The search covers 10 crystals of space group R3m and looks for a Young's modulus of 180 GPa within 6 GPa. Each candidate is calculated in turn with PET-OMat-S in UPET 0.3.1. Earlier calculations give the mean nearest-neighbour distance of each candidate:

```
candidate    mean nearest-neighbour distance (Å)
LuFeNiO4                                  2.0104
TiCoPd3Si10                               2.4357
CoNi2Pd                                   2.4981
InCuSe2                                   2.5047
KCrSeS                                    2.6618
Mg2AsI                                    2.6332
MgGeN2                                    1.8935
Pb7Se3S4                                  3.0355
TiNi9Mo2                                  2.5117
InBP2                                     2.1282
```

Within crystals of space group R3m, candidates with a larger mean nearest-neighbour distance have mostly shown a lower Young's modulus in earlier results, which directs the selection. The first candidate is Pb7Se3S4, with a Young's modulus of 63 GPa. Next, with a smaller mean nearest-neighbour distance: TiCoPd3Si10 (2.4357 Å), giving 110 GPa. This is too low, so the next candidate has a smaller mean nearest-neighbour distance: InBP2, with 2.1282 Å. It gives 112 GPa. Too low. A candidate with a smaller mean nearest-neighbour distance is next, MgGeN2 (1.8935 Å), which gives 177 GPa. This is the crystal being looked for. The search ends after four runs.